Screening crystals of two elements by band gap

Using HLE16 in VASP 6.6.1, we calculate the band gap of 12 crystals of two elements one after the other until one of them comes within 0.100 eV of 1.825 eV. Structural relaxation was done beforehand with r2SCAN. Each candidate's mean atomic mass is already available and is shown in the table.

```
candidate           mean atomic mass (u)
SiGe (zinc blende)                 50.36
SiC (zinc blende)                  20.05
Ta2Se5 (C2/c)                     108.11
MgSe (NiAs type)                   51.64
GaN (wurtzite)                     41.87
HfS2 (Fd-3m)                       80.87
GaSb (zinc blende)                 95.74
BeTe (zinc blende)                 68.31
SnO2 (Pbcn)                        50.24
Mg3N2 (R-3c)                       20.19
BaSe3 (P-42_1m)                    93.56
SiGe (P-6m2)                       50.36
```

In crystals of two elements, as earlier results show, the band gap mostly decreases as the mean atomic mass becomes higher. This served as our guide in the search.

1. The first candidate is SiGe (P-6m2), and its band gap comes out as 0.939 eV.
2. To bring the value up, we take Mg3N2, which has a lower mean atomic mass (20.19 u). This gives 1.779 eV.

This crystal therefore meets the requirement, which completes the search after two runs.